The search covers 9 films that contain strontium. Its aim is a surface energy of 0.88 J/m², within 0.02 J/m². Each step is one calculation with PBE in the unnamed plane-wave code. The following table shows the mean nearest-neighbour distance for each candidate. The values come from earlier calculations.

| candidate | crystal structure | film | mean nearest-neighbour distance (Å) |
|---|---|---|---|
| SrCu4As2(10-10) | R-3m | 3.6 Å | 2.473 |
| SrCeO3(11-20) | P3m1 | 9.6 Å | 2.194 |
| Sr2SnBiP2(110) | P4mm | 12.6 Å | 2.703 |
| Sr3Hg2(100) | P4/mbm | 4.6 Å | 3.304 |
| Sr2Cu6P5(101) | I4/mmm | 8.1 Å | 2.438 |
| Sr2ZrHfO6(100) | I4/m | 5.8 Å | 2.099 |
| Sr2ZrSnO6(100) | P4/mbm | 8.7 Å | 2.128 |
| SrZrGa2Ag2(100) | Imm2 | 4.3 Å | 2.799 |
| SrCaTi2O6(100) | I-42m | 10.9 Å | 1.987 |

This search draws on earlier results for films that contain strontium. In those, the surface energy was mostly lower when the mean nearest-neighbour distance was larger. The next candidate is chosen accordingly.

For Sr2ZrSnO6(100), the first candidate, the surface energy is 1.03 J/m². The value is too high. The search moves to a larger mean nearest-neighbour distance. For Sr2Cu6P5(101), with 2.438 Å, the result is 0.75 J/m². The last two results, joined by a straight line, suggest a mean nearest-neighbour distance of about 2.294 Å. Among those left, SrCeO3(11-20) (2.194 Å) is closest, and it gives 0.77 J/m². No match was found. For the wanted crystal, the mean nearest-neighbour distance should lie between 2.128 Å and 2.194 Å. This follows from the results so far and from the rule that guided the search. No candidate left untried falls between these values. The result nearest to this range was that of SrCeO3(11-20), at 0.77 J/m².